# Finding the pressure that gives Si2Ge3Sn3 (Cm) a set lattice parameter c

Search over pressure for Si2Ge3Sn3 (Cm): the lattice parameter c should come to 10.2642 Å within 0.0200 Å. Calculations: PET-OMat-S, UPET. Calculations can be done at 0, 1.5, 3 and 4.5 GPa only.

Run 1 at 0 GPa yields 10.3109 Å.

The last result is too high, and pressure usually shortens the lattice parameters. The next run therefore uses 1.5 GPa and gives 10.1994 Å. The search ends without a match. 0 GPa and 1.5 GPa are neighbours among the available settings, and their results bracket 10.2642 Å without either falling within the tolerance. Closest is 0 GPa, with 10.3109 Å. Linear interpolation puts the target at about 0.6 GPa.